On the biaxial strain in the (001) plane required for a given volume per atom of SiGe3O8 (P2)

For SiGe3O8 (P2), the biaxial strain in the (001) plane is sought at which the volume per atom comes to 9.24 Å³, within 0.01 Å³. Each run is a calculation with PBE in VASP. The set of settings at which calculations were possible is limited to -1, -0.5, 0, +0.5 and +1 %.

Calculated at 0 %, the value is 9.11 Å³. The search has so far produced a value that is too low. As stretching a crystal usually gives it more volume, the next run is made at +1 %, which returns 9.24 Å³. This value meets the target of 9.24 Å³ within the tolerance, so no further runs are required.